The biaxial strain in the (001) plane is sought at which Ni4B3 (C2/c) has a volume per atom of 8.35 Å³, within 0.02 Å³, using calculations with MACE-MPA-0 in MACE. Calculations are available only at -2, -1, 0, +1 and +2 %.

Starting at -2 %, the result is 8.26 Å³.

It is known that stretching a crystal usually gives it more volume. As the current value is too low, the next run uses -1 % and gives 8.34 Å³.

With this value inside the tolerance, no further runs are needed.